Fermi velocity of Ir (fcc) as a function of biaxial strain in the (110) plane

Which biaxial strain in the (110) plane gives Ir (fcc) a Fermi velocity of 7.459 ×10⁵ m/s, within 0.040 ×10⁵ m/s? Runs with MS2 in VASP 6.6.1 settle it. The available settings are -3, -1.5, 0, +1.5 and +3 %, and no others can be run.

A run at 0 % yields 8.113 ×10⁵ m/s.
The result is too high, and a single run cannot tell which way to move. At +3 % it is 7.460 ×10⁵ m/s.
The result lies within the tolerance, so no further run is needed.